The question is which of 8 crystals of space group Cm that contain oxygen has a minimum direct gap of 3.094 eV, within 0.060 eV. The minimum direct gap is calculated for one candidate at a time with TPSS in Quantum ESPRESSO. Prior to these calculations, the structures were relaxed with r2SCAN. Known values of mean atomic mass for all candidates are given in the following table.

```
candidate   mean atomic mass (u)
BaSrTi2O6                  41.67
MgZnO2                     30.42
Zr3Hf3N4O6                 60.07
Ta2O5                      63.13
MgSiO3                     20.08
LaYSc2O6                   41.37
ZnSiO3                     28.29
K2TaNbO6                   44.80
```

The candidates were chosen with the help of a trend seen in earlier results for crystals of space group Cm that contain oxygen: where the mean atomic mass is higher, the minimum direct gap is mostly larger as well. A first calculation for K2TaNbO6 yields 2.557 eV. With the result below the target, Zr3Hf3N4O6 is calculated next, as its mean atomic mass of 60.07 u is higher. This yields 3.133 eV. Since the result lies within the tolerance of the target, the search among the crystals is ended here, after two runs.